### Selection from crystals of three elements by effective electron mass

The search covers 9 crystals of three elements, with the aim of finding an effective electron mass of 0.520 mₑ (tolerance 0.020 mₑ). Candidates were calculated one after another with r2SCAN-L in VASP.

The candidates and their band gaps, as obtained in earlier calculations, are as follows.

```
candidate	structure	band gap (eV)
Sc2ZnO4	R3m	2.9
B5SbAs4	R3m	0.9
MgHgS2	I-42d	1.5
MgHgTe2	I-42d	1.1
Si3SnO8	P3	3.7
B2SbAs	Cm	0.7
B5As4P	R3m	1.3
ZrGaAu	half-Heusler	0.7
SbNO	I2_12_12_1	1.2
```

For crystals of three elements, earlier results indicate that the effective electron mass tends to be larger when the band gap is larger. This was used to select the next candidate.

The first candidate is MgHgTe2, with an effective electron mass of 0.123 mₑ. Since the value falls short of the target, Sc2ZnO4 was taken next because of its larger band gap of 2.9 eV. The result is 0.829 mₑ. The result is too high. The next candidate, MgHgS2, has a smaller band gap (1.5 eV) and gives 0.212 mₑ. The search was stopped after three runs. According to the results so far and the rule used to select candidates, the sought crystal should have a band gap in the range 1.5 eV to 2.9 eV. No untried candidate lies in this range, and the closest value obtained was 0.212 mₑ, for MgHgS2.